# A worked search: matching a target effective electron mass among crystals of three elements

Here we search 10 crystals of three elements for one with an effective electron mass of 0.80 mₑ, with a tolerance of 0.04 mₑ. Each step is an r2SCAN+D3(BJ) calculation in VASP for a single candidate. The structures used here were relaxed beforehand with r2SCAN, another method. Earlier calculations give the minimum direct gap for every candidate, as shown in the following table.

| candidate | structure | minimum direct gap (eV) |
|---|---|---|
| Mg2GeO4 | P-3m1 | 4.275 |
| CaCO3 | Pnma | 5.449 |
| Al7Sb2P5 | R3m | 1.093 |
| HgSiO3 | R32 | 0.975 |
| In6AsP5 | C222 | 0.865 |
| In3SbP2 | I-4m2 | 0.296 |
| Li2HCl | R-3m | 4.678 |
| LuBO3 | R-3c | 6.084 |
| RbBSe3 | P2_1/c | 1.999 |
| Zn5PbS6 | P3m1 | 1.306 |

A useful pattern from earlier results: among crystals of three elements, a larger minimum direct gap mostly comes with a larger effective electron mass. We will use this as a guide. The first candidate is RbBSe3, and its effective electron mass comes out as 1.03 mₑ. We are above the target, so we go to HgSiO3, whose minimum direct gap of 0.975 eV is smaller. This gives 0.20 mₑ. From a linear estimate through the last two points, the target lay near a minimum direct gap of 1.715 eV. The nearest candidate left was Zn5PbS6, with 1.306 eV. Its result was 0.92 mₑ. To bring the value down toward the target, we try Al7Sb2P5, with a smaller minimum direct gap of 1.093 eV. The result is 0.34 mₑ. The search is now finished, and it has not found the crystal we were after. From the rule behind the search and the values computed so far, the minimum direct gap should fall between 1.093 eV and 1.306 eV. Checking the remaining candidates shows that none of them is in this range. The nearest result came from Zn5PbS6, at 0.92 mₑ.